Which of the films that contain gallium has the wanted electron affinity

Which of 10 films that contain gallium has an electron affinity of 3.822 eV, within 0.040 eV? We calculate the electron affinity one candidate at a time with PBEsol in GPAW 26.7.0. All structures were relaxed with r2SCAN before these calculations.

For each candidate, the table gives the band gap known from earlier calculations.

```
candidate	crystal structure	film	band gap (eV)
Ga2O3(0001)	R-3c	6.7 Å	3.033
AlGa4P5(100)	Imm2	7.8 Å	1.258
AlGa3As3P(010)	Cm	6.0 Å	0.331
GaInTeS2(010)	Imm2	15.0 Å	1.790
Ga2InAs2P(100)	Imm2	8.1 Å	1.188
GaInAs2(11-20)	P3m1	8.3 Å	1.281
GaBP2(11-20)	R3m	7.1 Å	0.811
Ga2AsN(11-20)	P3m1	5.4 Å	0.569
Ga3In2As5(010)	Cm	8.2 Å	1.076
GaAlAs2(100)	Pmn2_1	6.0 Å	0.367
```

To choose candidates, we use a trend from earlier results: among films that contain gallium, a larger band gap mostly comes with a smaller electron affinity.

The search begins with AlGa3As3P(010) and obtains 4.867 eV. The result exceeds the target. Next comes GaInTeS2(010), whose band gap is larger at 1.790 eV, and it yields 3.340 eV. A linear estimate from the last two results suggests a band gap of roughly 1.329 eV. The closest remaining candidate is GaInAs2(11-20) (1.281 eV), which yields 3.808 eV. This meets the target 3.822 eV, so this crystal is the one we look for. The search ends after three runs.